The question: at which biaxial strain in the (0001) plane does the density of CdHgC2O6 (R-3) reach 5.820 g/cm³, within 0.005 g/cm³? Calculations with PET-OMat-S+D3(BJ) in UPET answer it. Only the settings 0, +1.5, +3 and +4.5 % are open to us.

The first run, at 0 %, gives 5.880 g/cm³. At this point the value is too high. A known fact helps here: stretching a crystal usually lowers its density. It points the search toward +1.5 %. The value for +1.5 % is 5.851 g/cm³. The last two runs define a straight line. That line hits the target at roughly +3.1 %. The run at +3 %, the nearest setting, gives 5.822 g/cm³. This falls within the tolerance. No further runs are needed.